### Choosing the share of S replaced by Se that gives MgHgS2 (P-4m2) a wanted effective hole mass

We look for the share of S replaced by Se at which MgHgS2 (P-4m2) has an effective hole mass of 0.34 mₑ. A deviation of up to 0.01 mₑ is accepted. The calculations use PBEsol in VASP. The only settings that can be computed are 0, 25, 75 and 100 %.

The first setting tried is 25 %. The calculation gives 0.29 mₑ. The first value lies below the target. One run cannot tell which way to move. A second run at 75 % gives 0.21 mₑ. The last step went in the wrong direction. A run on the other side, at 0 %, gives 0.34 mₑ. The result lies within the tolerance. The search took three runs in total.